Search over pressure for a target band gap of ScN (rock salt)

I wanted to find the pressure at which the band gap of ScN (rock salt) reaches 0.32 eV, within 0.01 eV, using rSCAN calculations in VASP 6.6.1. In this setup, runs are possible only at 0, 5, 10 and 15 GPa.

Starting point: 10 GPa, result 0.23 eV. The value is below the target. To find the direction, I tried 15 GPa, which gave 0.19 eV. From a straight line through the last two runs I expected the target near −1.2 GPa. The run at 0 GPa, the nearest setting, gave 0.32 eV. The result lies within the tolerance of the target, so no further runs are needed.

The table below lists all runs described above in the order in which I made them.

| pressure (GPa) | band gap (eV) |
|---|---|
| 10 | 0.23 |
| 15 | 0.19 |
| 0 | 0.32 |